**Searching crystals with the wurtzite structure for a target elastic constant C44**

Which of the 13 crystals with the wurtzite structure has an elastic constant C44 of 112.3 GPa, within 4.0 GPa? To answer this, candidates were calculated one after another with PBE in GPAW.

Earlier calculations provide the volume per atom of each candidate. These are collected in the following table.

```
candidate  volume per atom (Å³)
AlSb                      30.05
InAs                      29.41
ZnO                       12.34
BeSe                      17.44
InSb                      36.09
CuCl                      20.14
WN                        11.85
HgTe                      36.78
AlP                       20.93
AlN                       10.72
CuI                       28.52
SiC                       10.55
CdTe                      35.89
```

The selection relied on a trend seen in earlier results for crystals with the wurtzite structure, in which a larger volume per atom usually accompanies a lower elastic constant C44. We began with AlSb, for which the elastic constant C44 was calculated to be 23.2 GPa. To raise the value, a candidate with a smaller volume per atom was selected. SiC, with 10.55 Å³, gave 149.9 GPa. Fitting a straight line to the last two results suggests a volume per atom of roughly 16.34 Å³. BeSe, at 17.44 Å³, is the closest of the candidates left and gave 44.0 GPa. Joining the last two results by a straight line gives a volume per atom of approximately 13.00 Å³ for the target. The candidate nearest to this, ZnO (12.34 Å³), returned 36.8 GPa. ZnO did not follow the expected trend and moved the result away from the target. Since the volume per atom evidently does not account for everything, further candidates were calculated. With the result below the target, the search moved to AlN, whose volume per atom is smaller at 10.72 Å³, and obtained 110.1 GPa. The calculation for AlN gave 110.1 GPa, which satisfies the target of 112.3 GPa. In total, five runs were required.